**Screening crystals that contain carbon by shear modulus**

The question here is which of 10 crystals that contain carbon has a shear modulus of 111.1 GPa, within 3.0 GPa. We calculate the shear modulus one candidate at a time, with SevenNet-0 in SevenNet.

Here is the formation energy for each candidate, as found in earlier calculations.

```
candidate  structure  formation energy (eV/atom)
Ta2NbCN2        P3m1                      −0.721
NbCr2C3        P-3m1                      −0.094
HfTa2C3        P-3m1                      −0.791
WMoSiC          P31m                      −0.225
Si2Sn2C          R3m                       0.626
Hf2NbWC4        C2/m                      −0.640
TiWC            P3m1                      −0.558
TaNbC2           P-6                      −0.159
Hf2TiC3       I4/mmm                      −0.925
Hf2VCN2        P-3m1                      −1.242
```

The search draws on a trend seen in earlier results for crystals that contain carbon: a higher formation energy mostly comes with a lower shear modulus.

First up is Si2Sn2C. The calculation gives a shear modulus of 15.0 GPa.

That is too low, so we move to a crystal with a lower formation energy: Hf2NbWC4, at −0.640 eV/atom. It gives 111.2 GPa.

That matches 111.1 GPa within the tolerance, so this crystal is the one, found after two runs.